The question was at which biaxial strain in the (001) plane the density of ZrZnAgC2 (I-4m2) reaches 5.164 g/cm³, within 0.008 g/cm³. It was answered by calculations with PBE in the unnamed code. No runs can be made at settings other than -2.4, -1.6, -0.8 and 0 %.

The first run, at 0 %, gave 5.004 g/cm³. So far the value is too low. The next setting, -0.8 %, was picked on the side indicated by the fact that stretching a crystal usually lowers its density, and it gave 5.056 g/cm³. The last two runs, joined by a straight line, reach the target at about -2.46 %. The run at -2.4 %, the nearest available setting, gave 5.163 g/cm³. This agrees with the target of 5.164 g/cm³ within the tolerance. In total, three runs were made.